### Dependence of the density of RhRu (R-3m) on biaxial strain in the (11-20) plane

This section determines the biaxial strain in the (11-20) plane for which the density of RhRu (R-3m) is 12.875 g/cm³ within 0.020 g/cm³. All runs use revTPSS in VASP 6.6.1. Runs are available at -2.25, -1.5, -0.75 and 0 % and at no intermediate or further settings.

The first calculation is done at 0 % and gives 12.472 g/cm³. The result so far is too low. Since stretching a crystal usually lowers its density, the next run used -0.75 %, which gave 12.607 g/cm³. From the last two runs, a linear estimate gives roughly -2.24 %. The next run is therefore at -2.25 %, the nearest possible setting, and gives 12.870 g/cm³. This meets the target within the tolerance. The search stops here, with three runs made in total.